The aim of this search is to identify, among 10 crystals that contain magnesium, one whose elastic constant C12 equals 112.02 GPa to within 4.00 GPa. Each candidate was calculated individually with SevenNet at the SevenNet-0+D3(BJ) level.

The table below gives the formation energy of each candidate, taken from earlier calculations.

| candidate | formation energy (eV/atom) |
|---|---|
| MgPbO2 (P4mm) | -1.70 |
| MgZnIn4O8 (F-43m) | -1.79 |
| MgZnCd2O4 (P3m1) | -1.53 |
| MgZnAl4O8 (F-43m) | -2.91 |
| MgZnGa4O8 (F-43m) | -2.06 |
| MgGeO3 (R32) | -2.21 |
| Mg2PBr (R3m) | -0.84 |
| Mg2Cd2TeSe3 (P3m1) | -0.80 |
| MgCl2 (CdI2 type) | -2.05 |
| Mg4SiSnO8 (F-43m) | -2.61 |

Previous results for crystals that contain magnesium show a general tendency for the elastic constant C12 to be lower when the formation energy is higher, and candidates were chosen with this in mind.

Starting with MgCl2, the calculated elastic constant C12 is 16.53 GPa. The value lies below the target. The next candidate, MgZnAl4O8, has a lower formation energy of -2.91 eV/atom and yields 151.52 GPa. Joining the last two points by a straight line suggests a formation energy of roughly -2.66 eV/atom. We therefore calculated Mg4SiSnO8 (-2.61 eV/atom), the closest of those left, obtaining 113.43 GPa. The search thus ends with this crystal, whose value agrees with the target of 112.02 GPa within the tolerance.